**Selecting from crystals that contain phosphorus by Debye temperature**

Aim of this series: pick out, from 9 crystals that contain phosphorus, a crystal with a Debye temperature of 418 K within 10 K, calculating one candidate at a time with PET-MAD-S 1.6 in UPET 0.3.1.

The table gives the known mean atomic mass of every candidate.

| candidate | mean atomic mass (u) |
|---|---|
| LiZnPSe4 (I-4) | 59.9 |
| Al2Ga3InP6 (Cm) | 47.0 |
| Ga3SbPN (P3m1) | 62.7 |
| Lu4Bi3P (Pm-3m) | 169.7 |
| Al4Bi2SbP (I-42m) | 84.8 |
| Al5GaP6 (P31m) | 32.5 |
| Ag6AsPSe8 (Pm) | 86.6 |
| AgPN2 (I-42d) | 41.7 |
| In3Sb2P (I-4m2) | 103.2 |

Earlier results for crystals that contain phosphorus showed that those with a higher mean atomic mass mostly had a lower Debye temperature. This guided the choice of candidates.

The search began with Ag6AsPSe8. Result: 167 K. To bring the value up toward the target, a lower mean atomic mass was tried: Al5GaP6, at 32.5 u, which gave 518 K. Fitting a straight line to the last two results pointed to a mean atomic mass of about 47.9 u. Next was Al2Ga3InP6, with 47.0 u, the nearest available. Result: 411 K. The value fell within the tolerance, so the search ended with this crystal.